Goal: the share of In replaced by Al at which the band gap of GaInAs2 (P-4m2) reaches 0.23 eV, within 0.05 eV. Calculations with PBEsol in the unnamed code answer this. Runs are possible only at 0, 33.3, 66.7 and 100 %.

The first run, at 66.7 %, gives 0.64 eV.

The value is too high, but a single run cannot tell which way to move. At 0 % we get 0.00 eV.

A straight line through the last two results meets the target at about 24 %, so we run at the nearest available setting, 33.3 %, and get 0.24 eV.

That lies within tolerance of the target of 0.23 eV. The search ends after three runs.